Our goal is to find, among 16 crystals of space group I-4, a crystal with a formation energy of -0.890 eV/atom, to within 0.100 eV/atom. The formation energy is calculated with r2SCAN in VASP 6.6.1, one candidate at a time.

From earlier calculations, we already know the mean nearest-neighbour distance of each candidate:

| candidate | mean nearest-neighbour distance (Å) |
|---|---|
| Mg2GeSnP4 | 2.409 |
| Si4Ge5Sn | 2.423 |
| MgCu4S5 | 2.256 |
| Mg2SiGeP4 | 2.332 |
| ZnAg2SiTe4 | 2.617 |
| ZnAgAuGeTe4 | 2.668 |
| SiSnPb2Sb4 | 2.927 |
| BeAg2PbSe4 | 2.398 |
| LiGa2CuSe4 | 2.432 |
| ScAlIn2N4 | 1.995 |
| InAgAuBSe4 | 2.289 |
| Cd5Te4Se | 2.754 |
| Hf2SiGeO8 | 1.786 |
| ScTlAg2S4 | 2.495 |
| Sr2WTeO8 | 1.941 |
| Tl2HgTe4 | 2.865 |

To choose the next candidate, we lean on earlier results for crystals of space group I-4, which show that those with a larger mean nearest-neighbour distance mostly have a higher formation energy. Starting with MgCu4S5, the formation energy is -0.507 eV/atom. The result exceeds the target, so a smaller mean nearest-neighbour distance is needed. ScAlIn2N4 has 1.995 Å and gives -0.915 eV/atom. This is the one, so we stop the search here.